The share of Ti replaced by Zr required for HfTi3NbN5 (Imm2) to have a transverse speed of sound of 3.571 km/s, within a tolerance of 0.020 km/s, is found through a series of MACE-MPA-0 calculations in MACE. Calculations are available only at the settings 0, 33.3, 66.7 and 100 %.

The first run, at 33.3 %, gives 3.854 km/s. To learn which way to move from a value above the target, a second calculation is carried out at 66.7 %. It gives 3.663 km/s.

The last step moved in the right direction but not far enough, so the next run is made at 100 %. It gives 3.567 km/s. This satisfies the tolerance, which concludes the search. The runs, interpolated, indicate that 3.571 km/s is met exactly at about 98.6 %.